The net spin moment per atom of FeCoNi (Amm2) as a function of biaxial strain in the (001) plane

The aim is to find the biaxial strain in the (001) plane that brings the net spin moment per atom of FeCoNi (Amm2) to 1.610 μB, within 0.006 μB. Each run is a PBEsol calculation in GPAW. For reference, the available settings are -3, -1.5, 0, +1.5 and +3 %, and no others.

The search starts at 0 %, with a result of 1.562 μB. The first value falls short of the target. A second run at +3 % shows the direction of change and gives 1.612 μB.

The result meets the target within the tolerance, which ends the search after two runs. By interpolation, the value would equal 1.610 μB at about +2.88 %.